# Finding the biaxial strain in the (0001) plane for a target volume per atom in Ti (hcp)

This run series determines the biaxial strain in the (0001) plane at which the volume per atom of Ti (hcp) reaches 17.137 Å³, within 0.030 Å³. Each run is an r2SCAN calculation in the unnamed code. The available settings are limited to -2.4, -1.6, -0.8 and 0 %.

The starting setting is -1.6 %. The calculated value there is 16.960 Å³. The value so far is too low. Since stretching a crystal usually gives it more volume, the next setting is taken from the side this points to. That setting is 0 %. It gives 17.307 Å³.

The linear estimate through the two latest points is -0.78 %. Rounded to an available setting, this is -0.8 %. The calculation there gives 17.134 Å³. The target of 17.137 Å³ is reached within the tolerance. The search stops after three runs.